For ZrMnO3 (R3c), we look for the biaxial strain in the (0001) plane that brings the mean nearest-neighbour distance to 2.056 Å, allowing a tolerance of 0.001 Å. Each run is a calculation with PBE in VASP. The calculations are limited to a fixed set of settings, namely -3, -2, -1 and 0 %, and no values in between are available.

The first calculation is done at -3 %. It gives 2.049 Å. The value so far is too low. Since stretching a crystal usually moves its atoms apart, the next setting should lie on the side this indicates, and so we take -1 %, which gives 2.063 Å. A linear estimate from the last two runs puts the target at roughly -2.0 %. The nearest setting is -2 %, which gives 2.056 Å. This is within the tolerance, and the search is complete after three runs.